The target is a volume per atom of 5.81 Å³ for BN (wurtzite), within 0.02 Å³. The setting to vary is the biaxial strain in the (11-20) plane. Each run uses PBEsol in Quantum ESPRESSO 7.5. The choice of setting is limited to -1.6, -0.8, 0, +0.8 and +1.6 %.

First run: 0 %. Result: 5.88 Å³. The result is too high. Recall that stretching a crystal usually gives it more volume. We therefore try -1.6 % and get 5.72 Å³. A straight line through the last two runs reaches the target at about -0.70 %. The nearest available setting is -0.8 %. It gives 5.80 Å³. The value lies within the tolerance, so we stop.